The pressure is varied until the calculated minimum direct gap of AlBiO3 (R3m) comes within 0.010 eV of 2.568 eV. All runs use PBE in SIESTA. The admissible settings for a run are limited to 0, 2.5, 5 and 7.5 GPa.

Starting at 0 GPa, the calculation gives 2.638 eV. At the limit of the range the value obtained was higher than required. The search therefore moves inward to 2.5 GPa, for which the calculation gives 2.569 eV. As this is within the tolerance of the target value, no further runs were made. The search required two runs.